The pressure at which the lattice parameter c of TaVN2 (P-6) reaches 5.5674 Å, within 0.0020 Å, was sought by calculations at the PET-OMAD-S level with UPET. The accessible settings are restricted to 0, 1.5, 3, 4.5 and 6 GPa, and no runs are possible at any other value.

The search was started at 0 GPa. The result was 5.5860 Å. So far the result is too high. It is known that pressure usually shortens the lattice parameters. Accordingly, 1.5 GPa is chosen as the next setting, and 5.5772 Å is obtained. A linear estimate from the two most recent runs gives about 3.2 GPa. Since 3 GPa is the nearest available setting, it was used. The result was 5.5685 Å. The target of 5.5674 Å is thus met within the tolerance, and the search is ended after three runs.